## A search among crystals of space group Cmmm for a given density

The goal is a density of 15.210 g/cm³, within 0.200 g/cm³. We test 16 crystals of space group Cmmm one by one, using PET-OMAD-S in UPET.

The mean atomic mass is known for every candidate. It is listed below.

\begin{tabular}{lr}
\hline
candidate & mean atomic mass (u) \\
\hline
KTaO3 & 53.61 \\
Ti2NbRu3 & 81.97 \\
NbBiO4 & 60.98 \\
TiNbGe2 & 71.51 \\
Ti6TaNbSi8 & 49.11 \\
ZrGeO4 & 37.98 \\
SrCaRu4P4 & 65.59 \\
SrLaCu4Si4 & 59.31 \\
YAl2GaN4 & 33.58 \\
HfTiSi2 & 70.63 \\
ScNbN2O & 36.38 \\
GeSnO4 & 42.56 \\
TaNb3O8 & 48.97 \\
Sr2Cl2O & 52.43 \\
Al3Pt5 & 132.04 \\
LiTa2AgS6 & 66.91 \\
\hline
\end{tabular}

This trend holds for crystals of space group Cmmm in earlier results: a higher mean atomic mass mostly means a higher density. It guides the next choice.

A first calculation, for YAl2GaN4, gives 5.462 g/cm³. Since this is too low, a crystal with a higher mean atomic mass is taken next: Ti2NbRu3, with a mean atomic mass of 81.97 u, which gives 9.322 g/cm³. Below the target, the search moves to a higher mean atomic mass and takes Al3Pt5 (132.04 u). This gives 15.250 g/cm³. This is the crystal sought. In total, three runs were made.